## Looking through crystals that contain selenium for a set value of band gap

Among 13 crystals that contain selenium, we look for one with a band gap of 0.58 eV, to within 0.08 eV. Each candidate is calculated in turn, with GLLB-SC in GPAW. For the structures, we relied on a prior relaxation with PBE.

Each candidate's mean atomic mass is known in advance, and the table lists it.

```
candidate,mean atomic mass (u)
Cd4Te3Se (P-43m),113.9
GaTlTeSe (P4/mbm),120.2
MgSnPb4Se6 (P2/m),120.5
Cd2SeS (R3m),84.0
CdPbSeS (P6_3mc),107.7
GePSe3 (P2_1/c),68.1
Al2Se3 (C2/m),58.2
SrAgSeF (P4/nmm),73.4
ZnCd2SeS2 (Imm2),72.2
ZnCdSeS (Pmm2),72.2
Sb4Te5Se (Cm),120.4
Zn8SeS7 (P3m1),51.7
SrSnSe2 (R-3m),91.1
```

The choice is guided by earlier results for crystals that contain selenium, in which those with a higher mean atomic mass mostly have a smaller band gap.

The first candidate, Cd2SeS, comes out at 1.55 eV.

The value is too high. Going to a higher mean atomic mass, the next candidate is GaTlTeSe at 120.2 u, giving 1.47 eV.

Above the target, so we choose MgSnPb4Se6, whose mean atomic mass of 120.5 u is higher, and obtain 0.56 eV.

That is within the tolerance, so the search is over.